Finding the thickness of a hydrogen-capped film with (110) faces at which SiSn (zinc blende) reaches a target electron affinity

To find the thickness of a hydrogen-capped film with (110) faces that brings the electron affinity of SiSn (zinc blende) to 3.19 eV (tolerance 0.01 eV), we ran a series of HSE06@PBE calculations in GPAW. All calculations were performed on structures relaxed beforehand with PBEsol. Within this study, runs can be made at 6.4, 8.5, 10.6 and 12.7 Å and at no other setting.

Our initial setting of 6.4 Å gives 2.96 eV. 8.5 Å was tried next, because the first run, made at the end of the range of settings, gave a value that was too low and left candidates on one side only. It gave 3.11 eV.

Moving further in the same direction, to 10.6 Å, yields 3.19 eV. The result agrees with the target of 3.19 eV within the tolerance, so the search stopped here.